We look for the pressure that brings the lattice parameter a of Si7PbC8 (P3m1) to 3.065 Å, to within 0.004 Å, calculating with r2SCAN in the unnamed plane-wave code. Calculations were possible only at 0, 5, 10 and 20 GPa.

The first run, at 0 GPa, gives 3.150 Å. The value so far is too high. Since pressure usually shortens the lattice parameters, the next setting should lie on the side that corrects this, so we try 5 GPa, which gives 3.125 Å. Drawing a straight line through the last two results, we expect the target at about 17.0 GPa. The nearest setting we can use is 20 GPa. It gives 3.063 Å. The result is within the tolerance, so the search is complete after three runs in total.